## Finding the right biaxial strain in the (10-10) plane for a chosen volume per atom in ZrTi4N5 (R-3m)

The question here is which biaxial strain in the (10-10) plane brings the volume per atom of ZrTi4N5 (R-3m) to 10.057 Å³, within 0.020 Å³. We answer it with PET-OMat-S calculations in UPET. The possible settings are -0.8, 0, +0.8 and +1.6 %. Runs at other values are not an option.

To begin with, a run at +1.6 % gives 10.322 Å³. The value so far is too high. Since stretching a crystal usually gives it more volume, the next setting to try is 0 %, which gives 10.118 Å³.

The last two runs, joined by a straight line, reach the target at roughly -0.48 %. So the next run is at -0.8 %, the nearest setting available, giving 10.018 Å³. The search ends without a match. Settings -0.8 % and 0 % sit next to each other and bracket the target of 10.057 Å³, but both results miss it by more than the tolerance. Of the two, -0.8 % comes closer, with 10.018 Å³. Drawing a straight line between them puts the target at roughly -0.49 %.